### Screening crystals of space group R3 for a target band gap

Which of 10 crystals of space group R3 has a band gap of 6.3 eV, within 0.2 eV? We calculate the band gap one candidate at a time with HSE06 in the unnamed code. Structures were relaxed beforehand with PBE. For guidance, the mean atomic mass of each candidate is listed:

```
candidate   mean atomic mass (u)
Zr2FeCuO6                     40
Co4SiGe3                      60
Na2Nb2S3O3                    38
TiCo2SnO6                     38
TiIn3O6                       49
Al3GaO6                       25
Sc5Ga3O12                     31
CoNi3O6                       33
AlGaIn2O6                     42
MgTiGeSnO6                    36
```

Among crystals of space group R3, a higher mean atomic mass has mostly gone with a smaller band gap in earlier results, and this guides the search.

MgTiGeSnO6 is tried first, with a band gap of 2.3 eV.

Too low. A lower mean atomic mass is needed, so Al3GaO6 (mean atomic mass 25 u) is calculated, giving 6.4 eV.

The search stops here: this is the crystal sought.